## Screening of crystals that contain germanium by minimum direct gap

Sought: a crystal among 11 crystals that contain germanium whose minimum direct gap is 1.3 eV, within 0.2 eV. The minimum direct gap is obtained with r2SCAN in VASP, for one candidate at a time.

The mean nearest-neighbour distance of each candidate, known from earlier calculations, is listed in the following table.

```
candidate   structure  mean nearest-neighbour distance (Å)
Ag2GePbO4       P-6m2                               2.0797
Li4SiGeS6          P1                               2.2209
Sr2HfGeO6       Fm-3m                               2.0913
Ge5SnN8          R-3m                               1.9434
Ge2Sb2Te4S         Cm                               2.7068
SiGe               Pm                               2.3874
Ge6Te5Se           Cm                               2.7604
SiGeSnSe6          Cc                               2.3448
Ba3GeSe4        Pm-3m                               3.2483
Mg2GeSnO6          Cc                               1.8682
SiGeO4          I-4m2                               1.7907
```

Earlier results for crystals that contain germanium show that those with a larger mean nearest-neighbour distance mostly have a smaller minimum direct gap. This was used to guide the choice of candidates. For the first candidate, Ge5SnN8, a value of 1.8 eV is found. Since the value is too high, a candidate with a larger mean nearest-neighbour distance is chosen. Ag2GePbO4 (2.0797 Å) gives 1.4 eV. The target 1.3 eV is thereby met, so this crystal was taken as the one looked for.